# Which of the crystals that contain tin has the mean nearest-neighbour distance we want

We're looking through 13 crystals that contain tin for a mean nearest-neighbour distance of 2.658 Å, with a tolerance of 0.040 Å. The mean nearest-neighbour distance of each candidate is calculated with PBEsol in the unnamed code as we go. Each candidate comes with a known mean atomic mass:

| candidate | structure | mean atomic mass (u) |
|---|---|---|
| VMn2Sn | Heusler | 69.88 |
| SnS2 | I-42d | 60.94 |
| Ru2Ge3SnO9 | P4/mmm | 45.52 |
| GeSnPb3 | Cm | 162.59 |
| Si5Ge2SnC4 | P3m1 | 37.70 |
| Ga4SiSn3 | I-42m | 82.89 |
| WSn3O8 | Immm | 55.66 |
| In2AuSn | P-6m2 | 136.33 |
| AuPd2Sn | Heusler | 132.13 |
| Ge3SnO8 | Immm | 38.72 |
| FeSn | P6/mmm | 87.28 |
| Zn3InAg3Sn | Pm | 94.16 |
| MgZn3SiSnO8 | R3m | 35.37 |

Because earlier results for crystals that contain tin show a higher mean atomic mass mostly paired with a larger mean nearest-neighbour distance, the mean atomic mass guides which candidate to try.

1. The search opens with Ru2Ge3SnO9, with a mean nearest-neighbour distance of 2.089 Å.
2. This undershoots. The search turns to Zn3InAg3Sn, whose mean atomic mass is higher at 94.16 u. The result is 2.746 Å.
3. Taking a straight line through the last two results, the target lands at a mean atomic mass near 87.65 u, so we try FeSn, at 87.28 u, and get 2.620 Å.

So this is the crystal we were looking for.